This search concerned the number of layers needed for MoS2 (P6_3/mmc) to reach a band gap of 1.789 eV, within 0.050 eV. The band gap was calculated with PBE+D2, using Quantum ESPRESSO. Before these calculations, the structures had been relaxed using PBE+D3(BJ). Runs could be performed only at 1, 2, 3 and 5 layers.

The first run, at 2 layers, gave 1.208 eV. The value lay below the target, but one run did not indicate the direction of change. A second run at 1 layer gave 1.783 eV. Since this fell within the tolerance, the search stopped after two runs.